We want to find the thickness of a film with (110) faces at which ZnBeO2 (I-42d) has a mean nearest-neighbour distance of 1.6743 Å, give or take 0.0020 Å. To get there, we run PBE in VASP. We can only run it at 4.6, 6.1, 7.6 and 9.1 Å, so those are the settings to pick from.

We start at 4.6 Å and get 1.6520 Å.

Here the first run already used the outermost setting and landed too low. With only one side left to try, we take 6.1 Å, and the result is 1.6751 Å. That's within the tolerance of the target, so we can stop here.